## Screening point defects in crystals that contain oxygen for a chosen defect formation energy

Among 13 point defects in crystals that contain oxygen, one with a defect formation energy of 4.733 eV is sought. The tolerance is 0.500 eV. Candidates are calculated one after another with MACE-MPA-0+D3(BJ) in MACE.

For each candidate, the outward shift of the neighbours is already known from previous calculations. The table collects these values.

\begin{tabular}{lrrr}
\hline
candidate & crystal structure & defect & mean outward shift of neighbours (Å) \\
\hline
MgZn5O6 & P3m1 & O vacancy (site 6 of 6), cell of 35 atoms & -0.121 \\
LuAl3O6 & Cm & O vacancy (site 3 of 6), cell of 29 atoms & -0.033 \\
Sc2AlInO6 & R3 & In-on-Sc antisite (site 1 of 2), cell of 40 atoms & 0.049 \\
YInO3 & R32 & In vacancy, cell of 29 atoms & 0.275 \\
ZrSO & P4/nmm & S vacancy, cell of 47 atoms & -0.041 \\
Hf3SnO8 & P3m1 & Sn-on-Hf antisite (site 3 of 3), cell of 36 atoms & -0.004 \\
ZrHfO4 & I-4m2 & O vacancy (next to 1 Hf and 2 Zr), cell of 29 atoms & 0.102 \\
ZrHfTi2O8 & Pm & Hf-on-Ti antisite (site 1 of 2), cell of 24 atoms & 0.078 \\
SiGe3O8 & P2 & O vacancy (site 3 of 4), cell of 23 atoms & 0.016 \\
LaAlO3 & Imma & O vacancy (site 1 of 2), cell of 39 atoms & 0.100 \\
AlGaO3 & R-3 & Al-on-Ga antisite, cell of 40 atoms & -0.054 \\
Hf3TiO8 & C222 & Hf vacancy (site 2 of 2), cell of 35 atoms & 0.131 \\
SiGeO4 & P-42\_1m & Ge vacancy, cell of 23 atoms & 0.067 \\
\hline
\end{tabular}

The choice of candidates is guided by earlier results. For point defects in crystals that contain oxygen, those with a larger outward shift of the neighbours mostly have a higher defect formation energy.

The O vacancy in LaAlO3 is calculated first. It gives 6.338 eV.

Too high a value calls for a smaller outward shift of the neighbours. The next candidate is the Ge vacancy in SiGeO4, at 0.067 Å. The result is 10.948 eV.

Contrary to the rule of thumb, the Ge vacancy in SiGeO4 moved the result away from the target. Other factors besides the outward shift of the neighbours play a part. The search goes on from here. Next comes the Al-on-Ga antisite in AlGaO3, chosen for its smaller outward shift of the neighbours of -0.054 Å because the last result was too high, and it yields -2.831 eV.

The straight line through the last two results points to an outward shift of the neighbours of about 0.012 Å. The next candidate is the O vacancy in SiGe3O8, at 0.016 Å. Its value is 4.791 eV.

The target of 4.733 eV is reached within the tolerance. This crystal is the answer, found after four runs.